**In-plane stress of ZnCdSeS (P3m1) as a function of biaxial strain in the (0001) plane**

For ZnCdSeS (P3m1), the aim is an in-plane stress of -0.6 GPa within 0.1 GPa, reached by varying the biaxial strain in the (0001) plane. The runs use PBE in VASP. Calculations are available only at the settings -1, -0.5, +0.5 and +1 %.

At +0.5 %, the initial run gives 0.5 GPa. It is known that more stretching needs more tensile stress. As the result so far is too high, the search moves to -0.5 %, where the value is -0.5 GPa. This value lies within the tolerance of the target, so the search stops here.